Among 9 crystals that contain gallium, a band gap of 1.16 eV, within 0.06 eV, is sought. Each candidate is calculated in turn with PBE in VASP.

For each candidate, the mean nearest-neighbour distance from earlier calculations is:

| candidate | structure | mean nearest-neighbour distance (Å) |
|---|---|---|
| GaIr2As | P-6m2 | 2.55 |
| Al8GaInAs10 | Cm | 2.49 |
| Al2Ga2Sb3As | Cm | 2.60 |
| Al2GaP3 | P3m1 | 2.38 |
| ScGa2InN4 | Pm | 2.01 |
| CaGa2As2 | R-3m | 2.61 |
| Sc2GaN3 | Immm | 2.19 |
| SrYGaO4 | I4mm | 2.08 |
| Ga3In3Sb5N | Cm | 2.51 |

Earlier results for crystals that contain gallium show that a larger mean nearest-neighbour distance mostly goes with a smaller band gap. This guides the choice of candidates.

The search starts with Al2GaP3, which gives 1.61 eV. This is too high, so the next candidate has a larger mean nearest-neighbour distance: Al8GaInAs10, with 2.49 Å. It gives 1.19 eV. That is close enough to the target, and this crystal is the one looked for.